**Selection of a crystal with a required formation energy from crystals that contain bismuth**

From a set of 16 crystals that contain bismuth, a crystal with a formation energy of -2.07 eV/atom (tolerance 0.10 eV/atom) is sought. The calculations are carried out with PBE in VASP 6.6.1, for one candidate at a time. Previous calculations give the following values of the volume per atom for the candidates.

| candidate | volume per atom (Å³) |
|---|---|
| AlGaBiP (Pmm2) | 26.48 |
| HgBi2O6 (P4_2/mnm) | 14.95 |
| SnPbBiP (R3m) | 34.90 |
| NdMn4Bi12 (Im-3) | 29.24 |
| Cd4Bi6ICl (C2) | 37.30 |
| Sr2LaBiO6 (P4/mmm) | 17.57 |
| ScGeBiTe2Se2 (Pmm2) | 30.22 |
| BiSbAsPO10 (P1) | 14.25 |
| Tb3Ni3Bi4 (I-43d) | 22.93 |
| AlIn3Bi4 (P-43m) | 38.34 |
| InBi (NiAs type) | 31.89 |
| In2Ag3Bi2 (C2/m) | 24.62 |
| YScBi2O6 (P3m1) | 14.20 |
| Fe4NiBi2 (I4/mcm) | 16.89 |
| HgPbBiAs (R3m) | 36.90 |
| Ba2TaBiO6 (Amm2) | 17.56 |

Earlier results for crystals that contain bismuth show that those with a larger volume per atom mostly have a higher formation energy. This trend guides the choice of the next candidate.

AlIn3Bi4 is taken as the starting candidate, and its formation energy is found to be 0.03 eV/atom. That is too high, so the next candidate has a smaller volume per atom: Sr2LaBiO6, at 17.57 Å³. It gives -2.13 eV/atom. This crystal therefore meets the target of -2.07 eV/atom within the tolerance and is the one sought.